Among 13 crystals that contain tellurium, we looked for a band gap of 0.515 eV, within 0.100 eV. The band gap was computed with HSEsol in VASP 6.6.1 for one candidate at a time. Structural relaxation had been done with PBE before these calculations.

The table gives the mean atomic mass, known beforehand for all candidates.

```
candidate     structure  mean atomic mass (u)
Hg2TeSe            P3m1                 151.9
HgPbTeSe            R3m                 153.6
SnPbTeS             R3m                 121.4
Zn6Te2SeS3         P31m                  68.6
PtTe          NiAs type                 161.3
MgTe        zinc blende                  76.0
Mg6Te2SeS3         P31m                  48.0
Li4SiGeTe6           Cm                  74.5
Hg2TeSe             R3m                 151.9
Bi4Te3             R-3m                 174.1
Zn3Te2Se         Cmc2_1                  88.4
SrGeTeS6           P312                  53.4
MgHgTeSe           Pmm2                 107.9
```

We guided the choice by a trend seen in earlier results for crystals that contain tellurium. Those with a higher mean atomic mass mostly show a smaller band gap.

We began with Mg6Te2SeS3, which gives 2.707 eV. To lower the result, we chose Hg2TeSe (P3m1), whose mean atomic mass is higher (151.9 u). This gives 0.000 eV. The linear estimate for the mean atomic mass is 132.1 u. Among those left, SnPbTeS is closest, at 121.4 u. Its value is 0.563 eV. This is the crystal that was sought.